A search of films with (110) faces for a given electron affinity

Problem: find one of 13 films with (110) faces with an electron affinity of 3.0 eV, allowing 0.1 eV. Calculations use PBEsol in VASP, one candidate at a time.

Values of band gap for the candidates, known from earlier calculations, are given in the table.

| candidate | crystal structure | film | band gap (eV) |
|---|---|---|---|
| CdTe(110) | zinc blende | 9.2 Å | 1.4 |
| MgO(110) | – | 12 Å, Mg at the surface | 2.1 |
| SiGe(110) | zinc blende | 11.7 Å, H-capped | 0.9 |
| Ca2Ti2MnO8(110) | C2/m | 10.4 Å | 1.8 |
| BN(110) | zinc blende | 8.9 Å | 2.2 |
| BPC2(110) | P222_1 | 8.6 Å | 0.3 |
| RbCl(110) | CsCl type | 16.5 Å | 4.4 |
| Na2BrCl(110) | P4/mmm | 5.8 Å | 4.7 |
| HfCu2Se3(110) | C2/m | 11.2 Å | 0.7 |
| Sc2AlGaN4(110) | P4/mmm | 10.8 Å | 0.4 |
| CsKSiF6(110) | F-43m | 12.1 Å | 6.7 |
| GaAlAs2(110) | Pmn2_1 | 10.8 Å | 1.0 |
| AlN(110) | zinc blende | 13.9 Å | 2.6 |

For films with (110) faces, earlier results indicate that the electron affinity is mostly smaller where the band gap is larger. The choice of candidates follows this trend. For RbCl(110), the first candidate, the calculation gives 1.1 eV. This is too low, so a crystal with a smaller band gap is tried next: CdTe(110), whose band gap is 1.4 eV. It gives 3.8 eV. A straight line through the last two results puts the target at a band gap of about 2.3 eV. Of the remaining candidates, BN(110) comes nearest (2.2 eV). It gives 4.5 eV. Contrary to the expected trend, BN(110) lies further from the target. The band gap alone does not decide the outcome, and we proceed. To bring the value down, we move to a larger band gap and take AlN(110), at 2.6 eV. The calculation gives 3.0 eV. The search therefore ends with this crystal.